Determination of the biaxial strain in the (110) plane at which MgAg (CsCl type) attains a target density

The aim was to find the biaxial strain in the (110) plane for which the density of MgAg (CsCl type) equals 5.80 g/cm³ to within 0.01 g/cm³. To this end, optB88-vdW calculations were run with SIESTA. Runs are available at 0, +0.8, +1.6 and +2.4 % only.

The first run, at 0 %, gave 5.99 g/cm³. A value that is too high has been obtained up to this point. Since stretching a crystal usually lowers its density, the setting +1.6 % is selected next, and the result is 5.86 g/cm³. A straight line through the last two runs reaches the target at about +2.34 %. The nearest available setting, +2.4 %, was used next and gave 5.80 g/cm³. The tolerance is met, and the search is concluded with three runs in total.

A record of the runs, in the order in which they were made, is given below.

| strain (%) | density (g/cm³) |
|---|---|
| 0 | 5.99 |
| 1.6 | 5.86 |
| 2.4 | 5.80 |